# The lattice parameter a of TaNbO5 (I4mm) as a function of pressure

We want to find the pressure at which TaNbO5 (I4mm) has a lattice parameter a of 5.218 Å, to within 0.002 Å. The calculations use PBEsol in Quantum ESPRESSO. Only the settings 0, 2, 4, 6 and 8 GPa can actually be computed here.

The first run, at 0 GPa, gives 5.239 Å. The current value is too high. From physics, pressure usually shortens the lattice parameters, so the search moves on to 4 GPa. The result is 5.218 Å. That is within the tolerance, so the search ends here after two runs.